# Identification of a crystal with a specified longitudinal speed of sound among crystals of four elements

The aim is to identify which of 10 crystals of four elements has a longitudinal speed of sound of 6.605 km/s, within 0.200 km/s. The longitudinal speed of sound is calculated for one candidate at a time with MACE-MPA-0 in MACE. Values of mean nearest-neighbour distance from earlier calculations are given for all candidates in the following table.

```
candidate    structure  mean nearest-neighbour distance (Å)
ZrTaNb2N4         P3m1                               2.2187
NbCrSiC            R3m                               2.1935
Al2InSb2As          Cm                               2.5880
FeCo2Ni4Cu        Pmm2                               2.4911
Rb2TaNbO6        Fm-3m                               2.2077
Cu3AgAu2Sn2       Amm2                               2.7962
Mg2ZnHgTe4       I-42m                               2.7540
ZrHf2NbN4         Pmm2                               2.2255
GaBiSbAs           R3m                               2.9025
Hf2Si2SO7           Cm                               1.7516
```

Earlier results for crystals of four elements show that those with a larger mean nearest-neighbour distance mostly have a lower longitudinal speed of sound. This is used to guide the choice of candidates. Starting with Cu3AgAu2Sn2, a value of 3.073 km/s was obtained. Being below the target, the result points to a smaller mean nearest-neighbour distance. For NbCrSiC (mean nearest-neighbour distance 2.1935 Å), the calculation gave 6.468 km/s. This crystal reproduces 6.605 km/s within the tolerance and is therefore the one that was looked for.